Target: a defect formation energy of 5.566 eV, within 0.300 eV, among 10 point defects in crystals that contain yttrium. Each candidate is calculated in turn with PBEsol in VASP.

Earlier calculations give the following values of outward shift of the neighbours for the candidates.

```
candidate  crystal structure                                                              defect  mean outward shift of neighbours (Å)
YSc2N3                 P-3m1                                         Y vacancy, cell of 35 atoms                                 0.171
Y2GaN3                  P3m1                           Y vacancy (site 1 of 4), cell of 35 atoms                                 0.427
Y2TaNbO8                  P2                           Y vacancy (site 2 of 2), cell of 23 atoms                                 0.250
KYSO                    Pmm2                                         K vacancy, cell of 31 atoms                                 0.001
Y3Sc2GaN6               P3m1                           Y vacancy (site 3 of 3), cell of 35 atoms                                 0.174
Y2ScAlN4                P2/m                    Al-on-Y antisite (site 2 of 2), cell of 32 atoms                                -0.136
YNiBi                  I-4m2  Y vacancy, +2% biaxial strain in the (001) plane, cell of 23 atoms                                 0.019
YH2Cl                 P6/mmm                                        Cl vacancy, cell of 31 atoms                                 0.081
Y5Pb3               P6_3/mcm                                        Pb vacancy, cell of 31 atoms                                -0.010
YScTa2O8                  P2            O vacancy (next to 1 Sc, 1 Ta and 1 Y), cell of 23 atoms                                -0.029
```

Previous results for point defects in crystals that contain yttrium indicate that a larger outward shift of the neighbours mostly comes with a higher defect formation energy. Candidates were chosen with this in mind.

First candidate: the Al-on-Y antisite in Y2ScAlN4. Result: 1.617 eV.

Too low. Next comes the Cl vacancy in YH2Cl, whose outward shift of the neighbours is larger (0.081 Å). Result: 4.061 eV.

From a straight line through the two latest results, an outward shift of the neighbours of about 0.215 Å is expected to meet the target. The Y vacancy in Y2TaNbO8, with 0.250 Å, is nearest among the remaining ones. Result: 13.705 eV.

Linear estimate: an outward shift of the neighbours of about 0.107 Å. Nearest remaining candidate: the Y vacancy in YSc2N3, at 0.171 Å. Result: 8.657 eV.

Between 0.081 Å and 0.171 Å is where the outward shift of the neighbours of the wanted crystal is expected to lie, according to the results obtained and the rule followed. No untried candidate is found there, so the search is ended without a match. Of the crystals computed, the Cl vacancy in YH2Cl came closest, at 4.061 eV. In total, four runs were made.